Among 8 crystals that contain rubidium, we looked for a crystal with a minimum direct gap of 2.12 eV, within 0.20 eV. Each candidate was calculated separately with optB88-vdW in VASP. All structures used here had first been relaxed with r2SCAN.

For all candidates, the mean atomic mass was available in advance, as listed in the following table.

```
candidate   structure  mean atomic mass (u)
Rb2GePbO4          C2                  64.3
Rb2InAgF6       Fm-3m                  50.8
CsRbIn2Cl6      F-43m                  66.1
Rb2GeF6         Fm-3m                  39.7
Rb2NaInF6       Fm-3m                  42.3
Rb3NbO8         I-42m                  39.8
CsRbTl2Cl6      F-43m                  84.0
CsRbAl2Cl6      F-43m                  48.5
```

Earlier results for crystals that contain rubidium showed that those with a higher mean atomic mass mostly had a smaller minimum direct gap, and this guided the choice of candidates.

The calculation for the first candidate, Rb2GeF6, gave 6.32 eV.

Because the last result was too high, CsRbTl2Cl6, with a higher mean atomic mass of 84.0 u, was calculated next and gave 1.53 eV.

Because the last result was too low, CsRbIn2Cl6, with a lower mean atomic mass of 66.1 u, was calculated next and gave 2.05 eV.

This crystal met the requirement, and no further candidates were checked.